Aim: find the biaxial strain in the (100) plane at which In2Ge2O7 (C2/m) has a volume per atom of 12.50 Å³, within 0.03 Å³. The runs use HSE06 in VASP. Runs can only be done at -3.6, -2.4, -1.2 and 0 %. Nothing in between is available.

First run at 0 %: 12.98 Å³. -1.2 % was chosen next because stretching a crystal usually gives it more volume and the last value was too high. It comes out at 12.82 Å³. On a straight line through the last two results, the target would lie at about -3.6 %. The nearest setting to hand is -3.6 %. It gives 12.48 Å³. Inside the tolerance, so no further runs are needed. Three runs in all.